There are 8 crystals that contain nitrogen to choose from. The aim is a band gap of 1.618 eV, within 0.100 eV. Candidates are calculated one after the other with RPBE+D3 in VASP 6.6.1.

The volume per atom of each candidate is known from earlier calculations. The values are listed below.

| candidate | volume per atom (Å³) |
|---|---|
| AlN (wurtzite) | 10.50 |
| ZnSnN2 (P-6m2) | 15.06 |
| GaN (zinc blende) | 11.66 |
| ZnSiN2 (P-6m2) | 11.55 |
| InN (zinc blende) | 16.13 |
| InB3N4 (P-43m) | 8.14 |
| ZnGeN2 (P-6m2) | 13.02 |
| InAlN2 (Pmn2_1) | 12.98 |

Earlier results for crystals that contain nitrogen show a pattern. Those with a larger volume per atom mostly have a smaller band gap. This guides the choice of candidates.

A first calculation, for ZnSnN2, gives a band gap of 0.000 eV. The result lies below the target. We therefore turn to a crystal with a smaller volume per atom: InAlN2, at 12.98 Å³. Its value is 1.011 eV. A linear estimate from the last two results points to a volume per atom near 11.73 Å³. The closest candidate left is GaN, with 11.66 Å³. Its value is 1.654 eV. The search is complete after three runs. This is the crystal sought.